# A target effective hole mass among crystals of space group Pm

The question is which of 10 crystals of space group Pm has an effective hole mass of 1.474 mₑ, within 0.050 mₑ. The effective hole mass is calculated with PBE in Quantum ESPRESSO, one candidate at a time. Each candidate has a known minimum direct gap from previous calculations. The table shows these values.

| candidate | minimum direct gap (eV) |
|---|---|
| V3Bi3N8 | 0.793 |
| La2Y2N3F3 | 2.419 |
| YScAl2N4 | 2.615 |
| Al10SbAsP8 | 0.454 |
| BeCd2HgTe4 | 0.555 |
| AlGa2TlP4 | 0.691 |
| AlGaSb2N4 | 0.770 |
| BeCd2HgSe4 | 0.436 |
| Cu5AgI6 | 1.025 |
| BeCd2HgS4 | 0.966 |

Candidates are chosen with one trend in mind. In earlier results for crystals of space group Pm, those with a larger minimum direct gap mostly show a larger effective hole mass.

Candidate one is Cu5AgI6. Its calculated effective hole mass is 0.430 mₑ. The last result is too low. A larger minimum direct gap should help, so La2Y2N3F3 (2.419 eV) is calculated. It gives 1.208 mₑ. The value is too low. The next crystal, YScAl2N4, has a larger minimum direct gap of 2.615 eV. The result is 1.917 mₑ. The search stops with no crystal found. To fit, a crystal would need a minimum direct gap of at least 2.419 eV and at most 2.615 eV. This follows from the results of three runs and from the rule used to pick candidates. No remaining candidate has such a minimum direct gap. The nearest value came from La2Y2N3F3, which has 1.208 mₑ.